## Determination of the biaxial strain in the (0001) plane that yields a prescribed density of states at the Fermi level in VWTe2S2 (P3m1)

The biaxial strain in the (0001) plane at which the density of states at the Fermi level of VWTe2S2 (P3m1) reaches 0.36 states/eV per atom, within 0.01 states/eV per atom, is sought here by calculations with PBE+D3(BJ) in GPAW. The settings considered here are restricted to 0, +1.5, +3 and +4.5 %.

Starting at +4.5 %, the calculation gives 0.44 states/eV per atom. The first calculation used the setting at one end of the range and gave a value above the target. The search was accordingly restricted to the remaining side, where +1.5 % yielded 0.32 states/eV per atom. A linear estimate from the last two runs places the target near +2.5 %. The closest setting available is +3 %, and it yields 0.38 states/eV per atom. None of the available settings reproduces 0.36 states/eV per atom within the tolerance. It lies between the values for the adjacent settings +1.5 % and +3 %, of which +3 % is the closer, with 0.38 states/eV per atom. A straight line through both results reaches the target at approximately +2.5 %.